# Screen of crystals of three elements by Debye temperature

For 11 crystals of three elements, the question is which one has a Debye temperature of 299.17 K, give or take 20.00 K. The Debye temperature of each candidate is calculated in turn with PET-OMat-S in UPET. Each candidate's mean nearest-neighbour distance comes from earlier calculations and is shown in the following table.

| candidate | structure | mean nearest-neighbour distance (Å) |
|---|---|---|
| NbWC | P3m1 | 2.152 |
| Nb2CrN3 | P-6m2 | 2.176 |
| Y3TiN4 | Cmmm | 2.305 |
| Fe2Pd3Pt3 | P-4m2 | 2.752 |
| CdFe6Si | R-3m | 2.402 |
| Al8Ge3C3 | C2/m | 2.118 |
| TiCr2Ga5 | I4/mmm | 2.630 |
| WSi3O8 | C2/m | 1.821 |
| NbPdSi2 | Pmma | 2.544 |
| VFeP | half-Heusler | 2.308 |
| YSc2N3 | P-3m1 | 2.311 |

Among crystals of three elements, a larger mean nearest-neighbour distance has mostly gone with a lower Debye temperature in earlier results, and the search uses this as a guide.

A first calculation for NbPdSi2 yields a Debye temperature of 380.00 K. Too high. The search turns to TiCr2Ga5, whose mean nearest-neighbour distance of 2.630 Å is larger, and finds 367.85 K. Since the value is above the target, a candidate with a larger mean nearest-neighbour distance is chosen: Fe2Pd3Pt3, at 2.752 Å. Its result is 305.03 K. With this result, the search has found its crystal.